## Finding the biaxial strain in the (001) plane at which Ti2SnPb3O9 (P4mm) reaches a given volume per atom

At what biaxial strain in the (001) plane does the volume per atom of Ti2SnPb3O9 (P4mm) reach 13.204 Å³, to within 0.040 Å³? We answer this with calculations using r2SCAN in VASP. We are restricted to the settings -2.4, -1.6, -0.8 and 0 %, and no other runs can be performed.

Starting at -1.6 %, we find 13.323 Å³. That lies too high, but with only one result we cannot yet tell which way to move. A second run at -0.8 % gives 13.121 Å³. The settings -1.6 % and -0.8 % are neighbours among those available, and the target of 13.204 Å³ lies between their results, yet neither result falls within the tolerance. The closer of the two is -0.8 %, with 13.121 Å³. A straight line drawn between the two results would reach the target at about -1.13 %.